Here 12 crystals that contain germanium are searched for a formation energy of -1.655 eV/atom, within 0.080 eV/atom. PBE+U runs in VASP take them one after another. Earlier calculations give the volume per atom of each candidate:

```
candidate    structure  volume per atom (Å³)
Eu3SiGe           Cmmm                  30.2
GdFe4Ge2          Pnnm                  15.1
VAg2GeO5        P4/nmm                  13.9
GdAgGe2O6         C2/c                  14.7
Ba2VGe2O8         P4bm                  16.3
Gd3Al2Ge2         Cmcm                  23.1
Fe4GeO7             P3                  11.3
MnCoGe2O6         C2/c                  11.9
LiNiGeO4          Cmcm                  10.5
Gd6Ni16Ge7       Fm-3m                  15.0
EuRu2Ge       P6_3/mmc                  18.4
Gd2Co2IrGe5       Ima2                  17.3
```

The choice rests on earlier results for crystals that contain germanium. There, the formation energy is mostly higher where the volume per atom is larger. A first run on Gd2Co2IrGe5 returns a formation energy of -0.609 eV/atom. Above target, so LiNiGeO4 is chosen for its smaller volume per atom of 10.5 Å³. It yields -1.739 eV/atom. Joining the last two results by a straight line points to a volume per atom of roughly 11.0 Å³. Fe4GeO7 lies nearest with 11.3 Å³ and yields -1.690 eV/atom. Fe4GeO7 meets the target with -1.690 eV/atom, after three runs.